The aim is to find the share of Ag replaced by Li at which AgCl (rock salt) has a density of 2.54 g/cm³, to within 0.20 g/cm³. Each run uses PBEsol in VASP. The accessible settings are limited to 0, 25, 50, 75 and 100 %.

A first calculation at 25 % yields 4.98 g/cm³. This is too high, and one run does not show which direction to take. A second run at 75 % gives 3.12 g/cm³. By a linear estimate from the two most recent runs, the target lies at about 91 %. At 100 %, the nearest available setting, the result is 2.17 g/cm³. No available setting reaches the target of 2.54 g/cm³ within the tolerance. It lies between the results for the neighbouring settings 75 % and 100 %. The closer of these is 100 %, which gives 2.17 g/cm³. By linear interpolation, the target would be reached at about 90 %.